### Selecting the strain along [100] under uniaxial stress for a given volume per atom in Ti2V2Si3Ge (Pm)

This section seeks the strain along [100] under uniaxial stress for which Ti2V2Si3Ge (Pm) attains a volume per atom of 14.40 Å³, allowing a deviation of 0.02 Å³. The volume per atom is calculated with MACE-MPA-0 using MACE. Runs were possible at -2.4, -1.2, 0, +1.2 and +2.4 % only, and the discussion below is confined to these settings.

A first run is made at 0 %, yielding 14.21 Å³. At +2.4 %, the calculation gives 14.41 Å³. This setting was selected because the preceding value was too low and because stretching a crystal usually gives it more volume. This is sufficiently close to the target value of 14.40 Å³, and the search ends here. By interpolation between the results, the setting for exactly 14.40 Å³ is estimated at about +2.28 %.